The task: find the thickness of a film with (110) faces at which CdTe (zinc blende) has a minimum direct gap of 2.15 eV, within 0.03 eV. We calculate with HSE06@PBE in GPAW. The calculations start from crystal structures that PBEsol has already relaxed. The answer has to come from a fixed set of settings, because runs are possible only at 4.6, 6.9, 9.1 and 11.4 Å.

Our first setting is 6.9 Å. It gives 2.21 eV.

That is too high, and one run does not show which way to go, so we try 11.4 Å. It gives 2.01 eV.

The runs at 6.9 Å and 11.4 Å lie on either side of the target. We therefore calculate at 9.1 Å and find 2.14 eV.

The result matches 2.15 eV within the tolerance, which ends the search.